To determine at which biaxial strain in the (10-10) plane the density of AlN (P6_3/mmc) comes to 3.45 g/cm³ (within 0.01 g/cm³), we performed a series of r2SCAN calculations with the unnamed code. Runs can be carried out only at -1.5, -0.75, 0, +0.75 and +1.5 %, with no intermediate settings.

We began at +0.75 %, which yields 3.48 g/cm³. So far the value is too high. It is known that stretching a crystal usually lowers its density, and the search therefore continues with +1.5 %, for which we obtain 3.45 g/cm³. This agrees with the target of 3.45 g/cm³ within the tolerance, and the search therefore ends here.